Calculations with PBE, performed with GPAW 26.7.0, are used to establish at which strain along [001] under uniaxial stress the volume per atom of GeSeS (Cc) comes to 27.157 Å³ within 0.010 Å³. The settings open to calculation are restricted to -3, -2, -1 and 0 %.

A first calculation is made at 0 %, giving 27.437 Å³. The value obtained so far is too high. Since stretching a crystal usually gives it more volume, the next run is made at -1 %, which gives 27.328 Å³. If the last two runs are joined by a straight line, the target is reached at about -2.6 %. The nearest setting that can be used is -3 %, where the value is 27.154 Å³. With this result the target of 27.157 Å³ is reached within the tolerance, and the search is ended.

The following table records all of the runs described above, in chronological order.

```
strain (%),volume per atom (Å³)
0,27.437
-1,27.328
-3,27.154
```